### Screening crystals of three elements for a target band gap

Which of 10 crystals of three elements has a band gap of 2.66 eV, within 0.10 eV? The candidates are calculated one by one with LDA in VASP. The mean atomic mass of each candidate is already known and is listed below.

```
candidate                   mean atomic mass (u)
LiH21O11 (P1)                                  6
BiClO (P4/nmm)                                87
Ca3AsP (Pm-3m)                                45
CsPbCl3 (cubic perovskite)                    89
SrCuS2 (P4/nmm)                               54
RbCaH3 (P4/mmm)                               26
La3SnC (Pm-3m)                               109
CsRbCl3 (cubic perovskite)                    65
H4IN (P4/nmm)                                 24
LaPt4Ge12 (Im-3)                             105
```

Among crystals of three elements, a higher mean atomic mass has mostly gone with a smaller band gap in earlier results, and the search makes use of this.

A first calculation for CsPbCl3 yields 1.50 eV.

The result lies below the target. Moving to a lower mean atomic mass, the next candidate is CsRbCl3, at 65 u, and it gives 0.00 eV.

For CsRbCl3, the result deviates further from the target, which the rule of thumb does not predict. Factors other than the mean atomic mass evidently contribute, and the search continues. With the value too low, LiH21O11 is chosen next for its lower mean atomic mass of 6 u. Its result is 2.84 eV.

The result lies above the target. Moving to a higher mean atomic mass, the next candidate is RbCaH3, at 26 u, and it gives 2.68 eV.

This crystal is therefore the one sought, and the search ends.